**Tuning the c-axis lattice thermal conductivity at 300 K of Ga3P2N (I-4m2) by biaxial strain in the (001) plane**

Target: c-axis lattice thermal conductivity at 300 K of Ga3P2N (I-4m2) equal to 28.53 W/(m K) ± 0.40 W/(m K), varying the biaxial strain in the (001) plane. Method: PBEsol, run in Quantum ESPRESSO 7.5. Calculations are available only at the following settings: -0.75, 0, +0.75 and +1.5 %.

Run 1: at 0 %, result 26.05 W/(m K).

Result below target, direction unknown. Second run at +0.75 %: 23.27 W/(m K).

A straight line through the two most recent runs puts the target at roughly −0.67 %. The next run uses −0.75 %, the closest possible setting, and yields 28.27 W/(m K).

With this result the target of 28.53 W/(m K) is reached within the tolerance, and the search stops.